## Screening crystals that contain lanthanum for a chosen formation energy

Question: which of the 8 crystals that contain lanthanum has a formation energy of −0.690 eV/atom, within 0.100 eV/atom? I calculate the formation energy with PBEsol in VASP, one candidate at a time. Known mean atomic mass of each candidate:

| candidate | structure | mean atomic mass (u) |
|---|---|---|
| La2CdPd2 | P4/mbm | 121 |
| LaCrBiO | P4/nmm | 104 |
| LaY2Sc3O9 | Cm | 40 |
| CaLaMn2O6 | Fm-3m | 38 |
| La4Sb3P | Pm-3m | 119 |
| LaLuYAlO6 | R3 | 53 |
| LaNi2As2 | I4/mmm | 81 |
| LaScSe3 | Pnma | 84 |

Earlier results for crystals that contain lanthanum show that those with a higher mean atomic mass mostly have a higher formation energy. I use this to choose the next candidate.

I begin with LaCrBiO and get −1.418 eV/atom.

Below target, so I go to La2CdPd2, with a higher mean atomic mass of 121 u, and get −0.729 eV/atom.

This is the crystal sought. Search finished after two runs.